## Searching crystals that contain selenium for a target density

To find a density of 5.490 g/cm³ within 0.200 g/cm³ among 12 crystals that contain selenium, the candidates are calculated one by one with PET-OMat-S+D3(BJ) in UPET.

For all candidates, the mean atomic mass is already available, as listed below.

```
candidate          mean atomic mass (u)
MoSeS (P-3m1)                      69.0
GeSnSb4Se8 (Cm)                    93.6
CsNaMgSe2 (P-4m2)                  67.6
LiGeBSe4 (I-4)                     58.0
Zn3HgSeS3 (Pm)                     71.5
Hg2TeSe (R3m)                     151.9
Ga4Se3S (Cm)                       68.5
HfPtSe4 (P2/m)                    114.9
MgAlSe2I (P2/m)                    67.2
Ca2SeSO6 (Pmn2_1)                  28.7
Mg4Zn4TeSe7 (Pm)                   64.9
MgSe (rock salt)                   51.6
```

Among crystals that contain selenium, a higher mean atomic mass mostly goes with a higher density, according to earlier results. The search makes use of this. First, HfPtSe4 is calculated, giving a density of 8.436 g/cm³. This result is too high, so the next candidate has a lower mean atomic mass: LiGeBSe4, with 58.0 u. It gives 4.394 g/cm³. A linear estimate from the last two results puts the target near a mean atomic mass of 73.4 u. The nearest remaining candidate is Zn3HgSeS3 (71.5 u), which yields 5.469 g/cm³. This crystal matches the target 5.490 g/cm³, so the search stops here after three runs.